Picking a crystal by its minimum optical phonon frequency from crystals of space group R-3m

To find which of 13 crystals of space group R-3m has a minimum optical phonon frequency of 164.8 cm⁻¹, within 6.0 cm⁻¹, we run PBEsol calculations in SIESTA on one candidate at a time.

We start from the mean nearest-neighbour distance values of the candidates, which come from earlier calculations:

```
candidate   mean nearest-neighbour distance (Å)
MgGeN2                                   2.0990
CaLi4CdSi2                               2.6901
ZnAu3                                    2.7420
ZnAg3                                    2.7583
ZnSnTe2                                  2.9565
KICl2                                    2.7736
Ca2PBr                                   2.8923
CaSi2                                    2.6280
LiLuO2                                   2.2380
NaInS2                                   2.7122
Sc2In3N5                                 2.2827
Li4BrCl3                                 2.5789
TlAsS2                                   2.7359
```

Earlier results show a rule for crystals of space group R-3m: if the mean nearest-neighbour distance is larger, the minimum optical phonon frequency is mostly lower. The choice follows this rule.

1. First comes NaInS2: 133.9 cm⁻¹.
2. The result is below the target, so we move to a smaller mean nearest-neighbour distance. The crystal Li4BrCl3, at 2.5789 Å, gives 70.0 cm⁻¹.
3. This is a step in the wrong direction: Li4BrCl3 breaks the rule of thumb. More than mean nearest-neighbour distance matters here, and we keep looking. Since the value is too low, the next candidate has a smaller mean nearest-neighbour distance: LiLuO2 with 2.2380 Å, giving 163.8 cm⁻¹.

This is the crystal we were looking for.